**Screening of films that contain cadmium for a chosen ionisation energy**

Which of 13 films that contain cadmium has an ionisation energy of 5.974 eV, within 0.050 eV? We calculate ionisation energy for one candidate at a time, at the PBEsol level with VASP. Earlier calculations give the band gap of each candidate, as listed below.

```
candidate          crystal structure                    film  band gap (eV)
Na2CdSnSe4(010)                 C2/m                   9.9 Å           0.48
V2CdO6(010)                     C2/m                   3.6 Å           2.50
ZnBeCdSe3(11-20)                P3m1                   4.0 Å           2.52
ZnCd4Te4Se(11-20)                R3m                   8.9 Å           1.40
CdHgTeSe(11-20)                    –  9 Å, Se at the surface           0.72
CdPbTeSe(11-20)                 P3m1                   4.6 Å           1.93
CdSiN2(11-20)                    R3m                   9.4 Å           0.38
SrCd2SbP(11-20)                 P3m1                   4.5 Å           1.10
Cd2PI(11-20)                    P3m1                   8.7 Å           1.34
La2CdSnO6(001)                P2_1/c                   6.0 Å           2.16
CdS(110)                 zinc blende                  12.4 Å           1.47
CdGeAsP(11-20)                   R3m                   8.2 Å           0.43
Zn4CdSe5(11-20)                  R3m                   4.0 Å           2.26
```

For films that contain cadmium, earlier results show that a larger band gap mostly goes with a higher ionisation energy. This trend guides the choice of the next candidate.

The calculation for CdPbTeSe(11-20) comes first and returns 5.203 eV. Since the value is too low, ZnBeCdSe3(11-20) is tried next, having a larger band gap of 2.52 eV. It yields 6.010 eV. The result matches the target of 5.974 eV, so this crystal is the one sought.